Which biaxial strain in the (0001) plane gives YSc2In2N5 (R3m) a volume per atom of 12.73 Å³, within 0.06 Å³? Runs with PET-MAD-S 1.6 in UPET 0.3.1 are used to find it. Runs are available only at -3, -1.5, 0, +1.5 and +3 %.

At 0 %, the first run gives 12.44 Å³.
So far the result is too low. Because stretching a crystal usually gives it more volume, the search moved to +1.5 %. That run gave 12.72 Å³.
The search finished after two runs. The last result is within the tolerance.